Which of 12 crystals of space group Pm reaches a density of 6.0 g/cm³, within 0.1 g/cm³? We answer this with PBE+D3(BJ) in VASP, calculating one candidate at a time.

Below, we list the mean atomic mass that is already known for each candidate.

```
candidate     mean atomic mass (u)
ReW3Te4S4                    114.7
Ta2NbWSe2S6                   82.4
Nb4Te3Se2S3                   84.0
W3MoTe2Se4S2                 106.9
TaNbSeS3                      74.8
TiSnTe2S2                     81.0
W3MoTe6Se2                   130.9
TaSn3Te3Se5                  109.6
TiTeSe                        84.8
InSb3Te4Se2                  114.8
GeSn3Se7S                     84.5
Ga2In6Se5S3                   82.5
```

Earlier results for crystals of space group Pm show that those with a higher mean atomic mass mostly have a higher density. This guides the choice among the candidates.

For GeSn3Se7S, the first candidate, the calculation yields 5.7 g/cm³. The result falls short of the target. We pick TiTeSe, with a higher mean atomic mass of 84.8 u, and obtain 6.0 g/cm³. This crystal reaches the target of 6.0 g/cm³ within the tolerance, and the search stops.